**Reaching a wanted minimum direct gap in WO3 (P6/mmm): a scan of the strain along [1-100] under uniaxial stress**

Using PBEsol in VASP 6.6.1, we search for the strain along [1-100] under uniaxial stress that gives WO3 (P6/mmm) a minimum direct gap of 1.340 eV, within 0.009 eV. At settings other than 0, +1, +2 and +3 %, no runs could be done.

We start at +2 %, which gives 1.221 eV. The value is too low. Since a single run does not show the direction, a second run follows at 0 %, giving 1.341 eV. This meets the target within the tolerance, which ended the search. An interpolation between the runs gives about +0.02 % as the setting for exactly 1.340 eV.